**Crystals of four elements screened by minimum direct gap**

With r2SCAN in VASP, 10 crystals of four elements are calculated one at a time until a minimum direct gap within 0.04 eV of 0.74 eV is found. The crystal structures had been relaxed beforehand with rev-vdW-DF2.

The mean atomic mass of each candidate is already known and is listed below.

| candidate | structure | mean atomic mass (u) |
|---|---|---|
| Pb4TeSeS2 | Pmm2 | 137.4 |
| W2Mo2Te5Se3 | P3m1 | 119.5 |
| Al2B2AsN3 | P-6m2 | 24.1 |
| AlB4PN4 | Cm | 15.7 |
| ScGe2SbSe5 | P3m1 | 78.5 |
| ScGe2SbTe5 | P3m1 | 105.6 |
| ScGe2SbS5 | P3m1 | 52.5 |
| W3MoSe3S5 | P3m1 | 87.1 |
| Ge4TeSeS2 | Pm | 70.2 |
| CdSnP2S6 | R-3 | 48.5 |

Earlier work on crystals of four elements shows that a higher mean atomic mass is mostly found together with a smaller minimum direct gap, and this is used to direct the search.

The calculation of ScGe2SbTe5, as first candidate, yields 0.37 eV. The result falls short of the target. The next candidate therefore has a lower mean atomic mass: Ge4TeSeS2 (70.2 u), which gives 0.90 eV. Linear estimate from the last two results: a mean atomic mass of about 80.9 u. The closest candidate left is ScGe2SbSe5, at 78.5 u, which gives 0.76 eV. This is the crystal that was sought, and the search ends.